This search targets a volume per atom of 26.999 Å³, within 0.060 Å³, for Ge2SnTe2Se (P-3m1). The variable is the biaxial strain in the (11-20) plane, and PBEsol calculations in SIESTA supply each value. Runs are available at 0, +1, +2 and +3 % and at no other settings.

At 0 %, the first calculation yields 26.630 Å³.
The search now has a value that is too low. Because stretching a crystal usually gives it more volume, it turns to +1 %, and this run produces 27.020 Å³.
With this result inside the tolerance, the search concludes.
Interpolating between the runs, we expect exactly 26.999 Å³ at about +0.95 %.